At which thickness of a film with (10-10) faces does the minimum direct gap of MgSe (wurtzite) come to 2.59 eV, within 0.01 eV? Calculations with PBEsol, performed in VASP, are used to answer this. Calculations are available only at the following settings: 7.3, 11, 14.6 and 18.3 Å.

At 14.6 Å, the initial run gives 2.54 eV. The result lies below the target. To establish the direction, a second run is carried out at 18.3 Å, which yields 2.50 eV. As the last step went the wrong way, the next setting, 11 Å, is chosen on the other side. It gives 2.59 eV. This meets the tolerance, and the search is complete after three runs.

The runs described above are listed below in the order in which they were made.

```
thickness (Å)  minimum direct gap (eV)
14.6                              2.54
18.3                              2.50
11                                2.59
```